**Screening films that contain germanium for a target ionisation energy**

Search among 16 films that contain germanium for an ionisation energy of 6.91 eV, tolerance 0.10 eV. Method: PBE in CP2K, one candidate per run. The crystal structures were relaxed beforehand with PBEsol. The table lists the band gap for each candidate, from earlier calculations.

| candidate | crystal structure | film | band gap (eV) |
|---|---|---|---|
| GeSnTeS(11-20) | R3m | 4.1 Å | 1.0 |
| BaMgGe(100) | P4/nmm | 4.6 Å | 0.3 |
| Si3GeCl(010) | – | 13 Å, H-capped, Cl at the surface | 0.7 |
| Mg4SiGe(11-20) | R-3m | 4.5 Å | 0.5 |
| Si3Ge(11-20) | R3m | 11.6 Å, H-capped | 1.1 |
| Ge5Te3S2(010) | Cm | 6.0 Å | 0.6 |
| Si2Ge3Sn(010) | Cm | 6.1 Å, H-capped | 1.5 |
| Ge4SnTe3Se2(010) | Cm | 6.2 Å | 0.5 |
| Si2Ge2Cl(010) | – | 13 Å, H-capped, Cl at the surface | 0.4 |
| MgGeN2(11-20) | R-3m | 7.4 Å | 0.2 |
| SiGeN2O(100) | P2_1 | 9.6 Å | 2.9 |
| Ti2GeO6(001) | C2 | 5.9 Å | 3.3 |
| ZrGeO4(100) | I-4m2 | 5.7 Å | 2.6 |
| SiGe2Sn(11-20) | P3m1 | 6.2 Å, H-capped | 1.9 |
| Ag2GeS3(010) | Cmc2_1 | 3.5 Å | 1.5 |
| GeSn3C2(11-20) | P3m1 | 3.8 Å | 0.6 |

Earlier results for films that contain germanium show that a larger band gap mostly goes with a higher ionisation energy. This guides the choice. Start: Mg4SiGe(11-20), with an ionisation energy of 3.78 eV. Too low. We choose SiGeN2O(100), with a larger band gap of 2.9 eV. It gives 6.92 eV. This crystal fits the target 6.91 eV. The search ends here, after two runs.